For NaBF4 (Cmcm), find the strain along [001] under uniaxial stress at which the band gap comes to 10.252 eV within 0.007 eV. Each run is a calculation with HSE06@PBE in GPAW 26.7.0. The crystal structures were relaxed beforehand with another method, PBEsol. Results can be obtained for -1.2, 0, +1.2 and +2.4 %, and for no other settings.

Starting at 0 %, the result is 10.346 eV. That is too high, and one run alone does not show which way to go, so a second run is made at -1.2 %. It gives 10.386 eV. From the last two runs, a linear estimate gives about +2.8 %. Of the settings available, +2.4 % is nearest: 10.250 eV. This is within the tolerance, so the search ends here.